Pressure as a control on the minimum direct gap of AlPO4 (P3_121)

We ask at which pressure the minimum direct gap of AlPO4 (P3_121) reaches 6.37 eV, within 0.03 eV, and answer with PBEsol calculations in VASP. We treat the settings as a discrete list: 0, 5, 10 and 15 GPa. A run at any value outside this list is not possible.

We begin at 0 GPa, which gives 5.74 eV. Our first choice is the setting at one end of the range, and the result is too low. Only one side is left to search. We continue with 10 GPa, which gives 6.24 eV. The direction is right and the step too short, so we continue to 15 GPa and obtain 6.38 eV. That value lies close enough to the target, 6.37 eV, and we stop after three runs. For exactly 6.37 eV, interpolation between the runs suggests about 14.64 GPa.